Al2GaInO6 (P-3m1): the biaxial strain in the (0001) plane required for a given band gap

The biaxial strain in the (0001) plane at which the band gap of Al2GaInO6 (P-3m1) reaches 2.36 eV, within 0.02 eV, was determined by calculations with PBE in VASP 6.6.1. Only -0.8, 0, +0.8 and +1.6 % are available as settings for these runs.

A value of 2.47 eV was obtained from the first run, at 0 %. Too high a value was obtained, and one run does not show which way to go. A second run at -0.8 % gave 2.58 eV. A straight line through the last two runs reaches the target at about +0.80 %. The nearest available setting, +0.8 %, was run next and gave 2.37 eV. With this result the target of 2.36 eV is reached within the tolerance, and the search was ended after three runs.